A survey of crystals of space group Pbam for a target Debye temperature

Which of 8 crystals of space group Pbam attains a Debye temperature of 126.63 K, within a tolerance of 10.00 K? Candidates are calculated in turn, at the MACE-MPA-0 level in MACE. The table below gives the mean atomic mass of each candidate, which is known in advance.

\begin{tabular}{lr}
\hline
candidate & mean atomic mass (u) \\
\hline
Ca2GeO4 & 31 \\
Zn2SiO4 & 32 \\
Ca2SnO4 & 38 \\
Ba2SnO4 & 65 \\
Ca2PbO4 & 50 \\
Nb2Se5 & 83 \\
Cd2SnO4 & 58 \\
Al2Ga2Bi2S9 & 60 \\
\hline
\end{tabular}

Which candidate to try is decided with reference to crystals of space group Pbam, for which earlier work shows that a higher mean atomic mass is mostly accompanied by a lower Debye temperature.

Starting with Ca2PbO4, one obtains a Debye temperature of 407.20 K. The next candidate, Nb2Se5, has a higher mean atomic mass, namely 83 u, since the last result was too high. Its value is 127.28 K. This is the crystal that was looked for, and no further candidates need be examined.